A series of PBE+D3(BJ) calculations in VASP was undertaken to establish the pressure at which the lattice parameter a of ZrPtAs2Cl2 (P2/m) lies within 0.010 Å of 5.777 Å. The available settings are limited to 0, 1.5, 3, 4.5 and 6 GPa, and calculations at intermediate values are not possible.

The initial run was made at 1.5 GPa and produced 5.944 Å. The value obtained so far is too high. Since pressure usually shortens the lattice parameters, the next run was made at 4.5 GPa, which gives 5.824 Å. A straight line through the last two runs reaches the target at about 5.7 GPa. The nearest available setting is 6 GPa, which gave 5.773 Å. This value agrees with the target of 5.777 Å within the tolerance, and the search ends here.